We look for a formation energy of -1.1092 eV/atom, within 0.1000 eV/atom, among 12 crystals that contain tin. Each candidate is calculated in turn with r2SCAN+rVV10 in VASP 6.6.1. Earlier calculations give the following values of volume per atom for the candidates.

| candidate | volume per atom (Å³) |
|---|---|
| PbSnS2 (Amm2) | 24.817 |
| Mg2SiSnO6 (R3) | 9.844 |
| Ge11Sn5 (Pm) | 26.388 |
| SnTeSe (P-3m1) | 29.010 |
| InAuSn (half-Heusler) | 23.972 |
| SnPHO3 (Cc) | 13.763 |
| CdSnS2 (P4mm) | 24.461 |
| SiSn (Imm2) | 28.330 |
| CdSnO2 (P4mm) | 16.549 |
| SiSn (Cm) | 26.633 |
| SnPBr (P3m1) | 26.886 |
| Sr2GeSnF8 (P4mm) | 14.665 |

The choice is guided by a trend seen earlier for crystals that contain tin. Those with a larger volume per atom mostly show a higher formation energy.

1. Candidate 1 is SnPHO3. The calculation gives -1.7045 eV/atom.
2. That is below the target, so the next candidate has a larger volume per atom: CdSnO2, at 16.549 Å³. It gives -1.1681 eV/atom.

The result is within the tolerance. This is the crystal we were searching for.